The task is to locate the strain along [010] under uniaxial stress for which the density of Rb2NiTe2 (Immm) equals 4.635 g/cm³, with a tolerance of 0.005 g/cm³. All runs use MACE-MPA-0 in MACE. Because the runs were restricted to -2, -1, 0, +1 and +2 %, intermediate settings are not considered here.

At 0 %, the initial calculation yields 4.615 g/cm³. As the result is too low and stretching a crystal usually lowers its density, the search moves to -2 %. That run gives 4.662 g/cm³. According to a linear estimate from the last two runs, the target lies at about -0.9 %. A run at the nearest available setting, -1 %, gives 4.638 g/cm³. Since the target of 4.635 g/cm³ is met within the tolerance, the search stops here.

The following table collects every run described in this article, arranged in the sequence in which it was performed.

```json
[
  {"strain (%)": 0, "density (g/cm³)": 4.615},
  {"strain (%)": -2, "density (g/cm³)": 4.662},
  {"strain (%)": -1, "density (g/cm³)": 4.638}
]
```